### Setting the in-plane stress of WMo3S8 (Imm2) through the biaxial strain in the (010) plane

You want to know what biaxial strain in the (010) plane brings the in-plane stress of WMo3S8 (Imm2) to 5.2 GPa, give or take 0.5 GPa. I find out with PET-OMat-S+D3(BJ) in UPET. I can run the calculations at -2, -1, +1 and +2 % and at no other settings.

My first run is at -2 %. It gives -5.5 GPa. At this point the result is too low, and more stretching needs more tensile stress. That points to -1 %, and the run there gives -2.7 GPa.

From the last two runs, a linear estimate gives about +1.8 %. The nearest available setting is +2 %, and there I get 5.0 GPa. That result is close enough to 5.2 GPa, and the search ends after three runs.